The aim is to find, among 9 crystals of space group Cm that contain nitrogen, a crystal with a shear modulus of 135.00 GPa within 4.00 GPa. Candidates are calculated one after another with PET-MAD-S 1.6 in UPET. Earlier calculations give the formation energy for every candidate, as shown in the table.

| candidate | formation energy (eV/atom) |
|---|---|
| TaNbAsN | -0.808 |
| Ga3In3B2N8 | -0.282 |
| In6AsN5 | -0.045 |
| Y2ScInN4 | -1.522 |
| ScGaIn4N6 | -0.490 |
| Hf3NbC2N2 | -1.455 |
| Al3Ga2InN6 | -1.024 |
| Hf2Nb3CN4 | -1.404 |
| HfSi3Ge2N8 | -0.740 |

Earlier results indicate that, for crystals of space group Cm that contain nitrogen, the shear modulus is mostly lower where the formation energy is higher. The choice of candidates follows this pattern.

For Hf3NbC2N2, the first candidate, the calculated shear modulus is 152.82 GPa.

To bring the value down, the search moves to a higher formation energy. With -1.404 eV/atom, Hf2Nb3CN4 is chosen, and it gives 136.71 GPa.

That matches the target of 135.00 GPa, so this is the crystal that was sought.